The target is a mean nearest-neighbour distance of 2.6211 Å (within 0.0030 Å) for Ru (hcp). Calculations with PET-MAD-S 1.6 in UPET locate the required thickness of a film with (10-10) faces. The accessible settings are limited to 4.7, 9.4, 14.1 and 18.8 Å.

Starting from 9.4 Å, the result is 2.5999 Å. Below target after one run, the search continues at 14.1 Å, with a result of 2.6143 Å. Since the previous step did not go far enough, 18.8 Å is tried and returns 2.6218 Å. Since this matches the target of 2.6211 Å within the tolerance, no further runs are needed.